Finding the biaxial strain in the (001) plane at which Sc5InN6 (P2/m) reaches a set density

At which biaxial strain in the (001) plane does the density of Sc5InN6 (P2/m) reach 4.90 g/cm³, within 0.01 g/cm³? MACE-MPA-0 calculations in MACE 0.3.16 answer this. No setting other than 0, +0.8, +1.6 and +2.4 % can be run.

At 0 %, the first run yields 5.01 g/cm³. The value so far is too high. Since stretching a crystal usually lowers its density, the next run uses +1.6 %, which gives 4.89 g/cm³. This matches the target within the tolerance. The search ends here, after two runs.